We seek the strain along [010] under uniaxial stress at which GdScO3 (Pnma) has an effective electron mass of 3.370 mₑ, to within 0.010 mₑ. The answer comes from PBEsol calculations run in VASP. Calculations are available only at -0.8, 0, +0.8 and +1.6 %.

Starting at 0 %, the calculation returns 3.456 mₑ.

The result lies above the target. A single run gives no direction, so the next run is at +0.8 %. This yields 3.513 mₑ.

A linear estimate from the last two results points to about -1.21 %. The closest setting that can be used is -0.8 %. It yields 3.367 mₑ.

This lies within the tolerance of the target, and the search ends.